**Finding the biaxial strain in the (0001) plane that gives SiC (P6_3mc) the effective hole mass we want**

At which biaxial strain in the (0001) plane does SiC (P6_3mc) reach an effective hole mass of 0.583 mₑ, within 0.006 mₑ? We answer that by running r2SCAN calculations in Quantum ESPRESSO 7.5. Before any of this, the crystal structures were relaxed using PBEsol. We can only run it at -3.6, -2.4, -1.2 and 0 %, so those are the settings to pick from.

Starting at -1.2 %, we get 0.674 mₑ.

The value is above the target, but one run doesn't tell us which way to move. At 0 % we get 0.580 mₑ. That lands inside the tolerance around the target of 0.583 mₑ, so we stop.